### Determination of the strain along [11-20] under uniaxial stress yielding a specified density for GaInSe2 (P3m1)

For GaInSe2 (P3m1), the strain along [11-20] under uniaxial stress that brings the density to 5.26 g/cm³ within 0.01 g/cm³ was sought through calculations with PET-MAD-S 1.6+D3(BJ) in UPET 0.3.1. Results can be obtained at -3, -1.5, 0, +1.5 and +3 %, and at no other settings.

The first run, at 0 %, gave 5.33 g/cm³. The result up to this point was too high. This, together with the fact that stretching a crystal usually lowers its density, led to +3 % being calculated next, and 5.26 g/cm³ was obtained. As this falls within the tolerance, no further settings were examined.